I looked for a mean nearest-neighbour distance of 2.63 Å, within 0.03 Å, among 10 crystals that contain silicon. Each candidate was calculated in turn, using PBEsol in CP2K 2026.2.

Here are the candidates with their known mean atomic masses:

```
candidate   structure  mean atomic mass (u)
GeSiO3           Amm2                  29.7
Ni3PdSi4           Pm                  49.4
SiGeSn2O8        Imm2                  38.8
TaSi             Cmmm                 104.5
TiNiPt2Si4         Pm                  76.1
MoSiGe           Cmmm                  65.6
Si3Ge            Cmcm                  39.2
Zr2Si3Ge           C2                  56.6
MoSi             Cmmm                  62.0
HfTiSi2          Pmmm                  70.6
```

For crystals that contain silicon, earlier results show a clear trend. A higher mean atomic mass usually means a larger mean nearest-neighbour distance. So I picked candidates with that in mind.

The first run was for Ni3PdSi4. It gave a mean nearest-neighbour distance of 2.30 Å.

That is too low, so I picked a crystal with a higher mean atomic mass: HfTiSi2, at 70.6 u. It gave 2.68 Å.

The last two results, on a straight line, call for a mean atomic mass near 67.8 u. Among the remaining crystals, MoSiGe is closest with 65.6 u. Its result was 2.63 Å.

This one fits, so I stopped here.